Which of 8 crystals of space group P3m1 has a band gap of 0.7 eV, within 0.1 eV? To answer this, the candidates are calculated one at a time with PBEsol in CP2K. The structures used here come from an earlier relaxation with r2SCAN.

For each candidate, the known mean atomic mass is listed below.

```
candidate    mean atomic mass (u)
Ga2BSbAs2                      70
Cr3Re7                        146
K3NaTeSeO8                     34
CuAuSnBi                      147
ScGaN2                         36
TiZnN2                         35
LuYO3                          62
Al3In3As2N4                    53
```

Earlier work on crystals of space group P3m1 gives a rule. A higher mean atomic mass mostly means a smaller band gap. The search follows this rule.

The first candidate is CuAuSnBi. Its band gap comes out as 0.0 eV.

This falls short of the target. The next crystal, Cr3Re7, has a lower mean atomic mass of 146 u. Its result is 0.0 eV.

This is too low. So the next candidate should have a lower mean atomic mass. It is LuYO3, with a mean atomic mass of 62 u. It gives 4.0 eV.

The result is too high. The next candidate is Ga2BSbAs2, with a higher mean atomic mass of 70 u. It gives 0.7 eV.

The value is close enough to 0.7 eV. This crystal is therefore the answer.